The question here is which of 13 films that contain gallium has a surface energy of 0.68 J/m², within 0.03 J/m², where the surface energy is calculated with PET-MAD-S 1.6+D3(BJ) in UPET one candidate at a time. For each candidate, the mean nearest-neighbour distance is known from earlier work, and the table below summarises it.

```
candidate,crystal structure,film,mean nearest-neighbour distance (Å)
GaAl3N4(11-20),P3m1,7.9 Å,1.8408
Al2GaIn2Sb5(100),Imm2,9.1 Å,2.6786
Ga3AsP2(010),Imm2,17.5 Å,2.3544
AgGaS2(110),I-42d,8.2 Å,2.2949
Ga2O3(0001),R-3c,11.2 Å,1.8779
Al2Ga3InSb6(010),Cm,6.6 Å,2.6517
GaAlP2(11-20),P3m1,5.8 Å,2.3197
Ga2InAs3(100),Imm2,6.1 Å,2.4666
GaIn2SbAs2(11-20),P3m1,8.8 Å,2.5571
Ga3As2P(100),Pmn2_1,7.9 Å,2.3786
Al3GaAsP3(11-20),R3m,7.8 Å,2.3389
Al3Ga2As5(100),I-4m2,8.1 Å,2.4289
AlGa2P3(100),I-4m2,7.7 Å,2.3273
```

Since earlier results for films that contain gallium show that those with a larger mean nearest-neighbour distance mostly have a lower surface energy, we let the mean nearest-neighbour distance guide which candidate comes next.

Starting with Al3Ga2As5(100), the surface energy is 0.92 J/m². The target lies below this value. The next crystal should have a larger mean nearest-neighbour distance, and GaIn2SbAs2(11-20), at 2.5571 Å, is chosen. Its result is 0.68 J/m². This is the crystal we were looking for, so the search ends here, after two runs.